Setting the lattice parameter a of YRh (CsCl type) by variation of pressure

The question is at which pressure the lattice parameter a of YRh (CsCl type) reaches 3.3611 Å, within 0.0040 Å. Calculations with PBE in VASP are used to answer it. Calculations could be carried out only at the following settings: 0, 2, 4 and 8 GPa.

The initial run at 0 GPa returned 3.4319 Å. The present result is too high, and because pressure usually shortens the lattice parameters, the appropriate side of the range is clear. The next run, at 2 GPa, returned 3.4118 Å. A linear estimate from the last two results places the target near 7.0 GPa. The run at 8 GPa, the closest setting available, gave 3.3597 Å. The target is thus met within the tolerance, and the search concludes.

All runs mentioned so far are summarised below, in the order they were made.

| pressure (GPa) | a (Å) |
|---|---|
| 0 | 3.4319 |
| 2 | 3.4118 |
| 8 | 3.3597 |